Which of the crystals that contain hafnium has the wanted formation energy

Here are 11 crystals that contain hafnium. We want one whose formation energy comes to -1.0826 eV/atom, within 0.0900 eV/atom. Candidates are calculated one after another with PBE in GPAW. For every candidate, the mean atomic mass is already known:

| candidate | mean atomic mass (u) |
|---|---|
| Sr2HfRuO6 (P4/mbm) | 55.08 |
| ZrHf2SiO8 (I-4m2) | 50.36 |
| ZrHfTi2Se8 (Pm) | 83.10 |
| HfWO5 (I4mm) | 63.19 |
| BaSrZrHfO6 (I-4) | 59.07 |
| MgHf2ZnO6 (R3) | 54.27 |
| HfV2O6 (P-3m1) | 41.82 |
| HfSnPb2O6 (P4/mmm) | 80.76 |
| HfTi2Pb3O9 (P4/mmm) | 69.32 |
| Hf2TaNbC4 (Imm2) | 84.86 |
| HfSiC2 (Pm) | 57.65 |

In earlier results for crystals that contain hafnium, those with a higher mean atomic mass mostly had a higher formation energy. This rule shapes which candidate comes next. We start with ZrHf2SiO8. The calculation gives -3.1080 eV/atom. This is below the target. A candidate with a higher mean atomic mass should help, and HfSnPb2O6 has one, at 80.76 u. Its result is -1.9074 eV/atom. The result falls short. We turn to a crystal with a higher mean atomic mass: Hf2TaNbC4, at 84.86 u. Its result is -0.8282 eV/atom. A straight line through the last two results puts the target at a mean atomic mass of about 83.89 u. Of the candidates left, ZrHfTi2Se8 comes nearest, at 83.10 u. It gives -1.1087 eV/atom. That result is close enough to the target of -1.0826 eV/atom. The search ends with this crystal.